Here is a search problem. For Al2Ga (CdI2 type), at which strain along [0001] under uniaxial stress does the minimum optical phonon frequency come to 66.7 cm⁻¹ within 0.6 cm⁻¹? The runs use PBE in VASP 6.6.1. Keep in mind that results can be obtained for -1.5, 0, +1.5 and +3 % only, so those are the settings we can check.

At 0 %, the first calculation gives 63.1 cm⁻¹. The result falls short, and we do not yet know which way to move. Trying +3 % gives 54.9 cm⁻¹.

Drawing a straight line through the last two points, we expect the target near -1.3 %. We run the closest setting, -1.5 %, and get 66.9 cm⁻¹. We are done. At -1.5 % the result is 66.9 cm⁻¹, close enough to the target of 66.7 cm⁻¹, after three runs in total.